Goal: find the strain along [0001] under uniaxial stress at which the volume per atom of GaSb (wurtzite) reaches 29.740 Å³, within 0.010 Å³. Calculated with PBE in GPAW. Settings are limited to -1.5, -1, -0.5 and 0 %. Other values cannot be run.

At 0 % the value is 29.935 Å³. The result is too high. From physics, stretching a crystal usually gives it more volume. So the search goes to −0.5 %. It gives 29.834 Å³. A line through the last two points hits the target near −0.97 %. Closest option is −1 %. Got 29.737 Å³. The result is within the tolerance. The search is finished after three runs.